The mean nearest-neighbour distance of HfWO5 (I4mm) as a function of the pressure

To find the pressure that brings the mean nearest-neighbour distance of HfWO5 (I4mm) to 1.8259 Å within 0.0020 Å, a series of PBEsol calculations was run in VASP 6.6.1. Calculations are, however, available only at 0, 4, 8 and 12 GPa, so the answer must be drawn from these settings alone.

A first calculation at 0 GPa produces 1.8674 Å. 4 GPa is the setting taken next. The reasoning is straightforward: the value is at present too high, and pressure usually brings the atoms closer together. At 4 GPa the calculation gives 1.8524 Å. On a linear estimate, the target should be met at approximately 11.1 GPa. The closest setting on offer is 12 GPa, and there the result is 1.8265 Å. The target of 1.8259 Å is thereby met to within the tolerance, and the search stops here.